## Finding a crystal with a given Grüneisen parameter among crystals of space group Pnma that contain silicon

To find which of 8 crystals of space group Pnma that contain silicon reaches a Grüneisen parameter of 1.213 within 0.030, candidates are calculated in turn with PBEsol in Quantum ESPRESSO 7.5.

Earlier calculations provide the Debye temperature for every candidate. These values are collected in the following table.

```
candidate  elastic Debye temperature (K)
TiSi                               667.3
Sr2Si                              238.3
LaSi                               312.6
Ba2Si                              169.8
PtSi                               340.2
ZrPtSi                             419.9
ZrPdSi                             470.2
Ca2Si                              353.1
```

Previous work on crystals of space group Pnma that contain silicon indicates that a higher Debye temperature usually accompanies a larger Grüneisen parameter. This relation helps decide which candidate to try next. We begin with Ba2Si, for which the calculation gives 1.073. To raise the value toward the target, we move to a higher Debye temperature with Sr2Si, whose Debye temperature is 238.3 K. Its result is 1.195. Its result matches the target of 1.213 within the tolerance, so the search stops after two runs with this crystal.